I search 9 films that contain bromine for an electron affinity of 4.629 eV ± 0.100 eV, calculating one candidate after another with PBEsol in GPAW.

Known mean nearest-neighbour distances from earlier calculations, one per candidate:

```
candidate          crystal structure                               film  mean nearest-neighbour distance (Å)
CaCdAsBr(11-20)                P-6m2                              9.6 Å                               2.6865
CsBiBrF5(11-20)                    –             8 Å, Br at the surface                               2.2201
Ge3Br(111)                         –  10 Å, H-capped, Br at the surface                               2.3861
Cs2PtBr6(110)                  Fm-3m                              3.8 Å                               2.7158
Cd3Br4F2(100)                 I4/mmm                              7.9 Å                               2.4116
Tl2BrCl(11-20)                  R-3m                              9.1 Å                               2.9860
Hg2PBr(11-20)                    R3m                              4.3 Å                               2.4803
Cs2Ga2Br3Cl3(110)               Fmm2                             11.3 Å                               2.6419
Cs3I2Br(100)                    Cmmm                              9.4 Å                               3.7619
```

Among films that contain bromine, a larger mean nearest-neighbour distance has mostly gone with a smaller electron affinity in earlier results. This guides which candidate I try next. The first candidate is Ge3Br(111), and its electron affinity comes out as 5.142 eV. Too high. I pick Cs2Ga2Br3Cl3(110), with a larger mean nearest-neighbour distance of 2.6419 Å, and get 4.686 eV. This is the crystal I was looking for, so the search ends here.